The net spin moment per atom of crystals of space group R-3m that contain oxygen: a search for a target value

Calculations with PBE in Quantum ESPRESSO are used to search 13 crystals of space group R-3m that contain oxygen. The target is a net spin moment per atom of 0.612 μB, with a tolerance of 0.050 μB. One candidate is calculated at a time. The volume per atom of each candidate is known from earlier calculations. The values are listed below.

```
candidate	volume per atom (Å³)
Mn3Co2O5	10.2
YMn2O4	12.9
Na2MgMn3O8	11.2
Li2MgMn3O8	10.1
MnO	10.9
Mn3Cu2O5	10.4
VO	9.7
LiCo7O8	9.2
CaMn4O8	12.1
Co7AgO8	9.7
LiNiO2	8.6
Li3Ni3RuO8	9.6
NiO	9.2
```

For crystals of space group R-3m that contain oxygen, earlier results indicate that the volume per atom and the net spin moment per atom tend to rise together. This informs which candidate to try. The first candidate is Mn3Cu2O5. Its net spin moment per atom comes out as 1.300 μB. Too high. We move to a smaller volume per atom and select LiCo7O8, with 9.2 Å³. There the value is 0.199 μB. This is too low. The next candidate should have a larger volume per atom. We take Li2MgMn3O8, with a volume per atom of 10.1 Å³. It gives 0.643 μB. The search is complete after three runs. This is the crystal sought.